### Crystal selection by density among crystals that contain oxygen

Objective: identify which of 13 crystals that contain oxygen has a density of 4.67 g/cm³, within 0.10 g/cm³. The density is calculated for one candidate at a time with SCAN in GPAW 26.7.0.

The following table gives the mean atomic mass of every candidate, which is available in advance.

```
candidate                  mean atomic mass (u)
Li3AuO (Pm-3m)                            46.76
CeO2 (fluorite)                           57.37
KPO3 (R3m)                                23.61
BaCaZr2O6 (Fm-3m)                         45.59
CsKGeH6O6 (R3)                            23.11
BaScO3 (cubic perovskite)                 46.06
TiO2 (I4_1/amd)                           26.62
MgZnO2 (P4/mmm)                           30.42
CdO (wurtzite)                            64.20
KNbO3 (R3m)                               36.00
Zr3SiO8 (R-3m)                            35.81
KNbO3 (P4mm)                              36.00
Ca3ZnO4 (Imm2)                            31.20
```

Earlier results for crystals that contain oxygen show that those with a higher mean atomic mass mostly have a higher density. This guides the choice of candidates.

Run 1, CdO: 6.61 g/cm³. The value is too high. Li3AuO, with its lower mean atomic mass of 46.76 u, is calculated next and yields 6.35 g/cm³. Since the value exceeds the target, the search moves to a lower mean atomic mass. Ca3ZnO4, at 31.20 u, gives 3.43 g/cm³. Below target. Selecting a higher mean atomic mass: BaCaZr2O6, mean atomic mass 45.59 u, result 5.30 g/cm³. Above target. Selecting a lower mean atomic mass: KNbO3 (R3m), mean atomic mass 36.00 u, result 4.64 g/cm³. The value lies within the tolerance around the target of 4.67 g/cm³, so this crystal is the one sought.